We look for the pressure that gives Sc (hcp) a mean nearest-neighbour distance of 3.1344 Å, to within 0.0050 Å. Each run is a MACE-MPA-0 calculation in MACE. Only a limited set of settings is available. It consists of 0, 1.5, 3 and 6 GPa.

Run one is at 0 GPa. It yields 3.1921 Å.
We know that pressure usually brings the atoms closer together. The current value is too high. This points to 3 GPa as the next setting. The result is 3.1309 Å.
The result matches 3.1344 Å within the tolerance. We stop here.